The task is to find the biaxial strain in the (001) plane at which the band gap of NbCu3Se4 (P-43m) reaches 1.9 eV, to within 0.1 eV. Calculations with HSE06 in PySCF are used to answer it. Relaxed structures from PBEsol served as the starting point for these calculations. For this study, calculations are possible at -4.5, -3, -1.5 and 0 % and at no other setting.

The initial run was made at 0 % and gave 2.3 eV.

Because the first setting was at the edge of the range and its value was too high, the remaining settings all lie in one direction. -1.5 % follows and returns 2.2 eV.

The last step went the right way but not far enough, so the next run was at -3 %. It gives 2.1 eV.

The step helped but did not go far enough. The next run, at -4.5 %, gives 1.9 eV.

This is within tolerance of the target, so the search ends after four runs.